Task: find, among 10 crystals of space group R-3m, a crystal whose band gap is 7.22 eV (tolerance 0.20 eV). Method: revTPSS, program: VASP, one candidate per run.

The following table lists the formation energy of each candidate, known from earlier calculations.

```
candidate   formation energy (eV/atom)
Al4NiPtRu2                      -0.779
Tl2CdSe2O6                      -0.877
CdSiN2                           0.469
CdGeN2                           0.768
CdCN2                            0.112
CaGe2                           -0.555
K2CdSe2O6                       -1.263
K4CdP2                          -0.345
K4ZnAs2                         -0.443
NaHF2                           -2.149
```

For crystals of space group R-3m, earlier results indicate that the band gap is mostly smaller where the formation energy is higher. The choice of candidates follows this trend.

The first candidate is K4CdP2. Its band gap comes out at 0.98 eV. Too low, so a lower formation energy is chosen: K2CdSe2O6, at -1.263 eV/atom. Result: 3.98 eV. Since the value is below the target, we move to a lower formation energy and take NaHF2, whose formation energy is -2.149 eV/atom. The result is 7.34 eV. This is the crystal that was looked for. The search took three runs.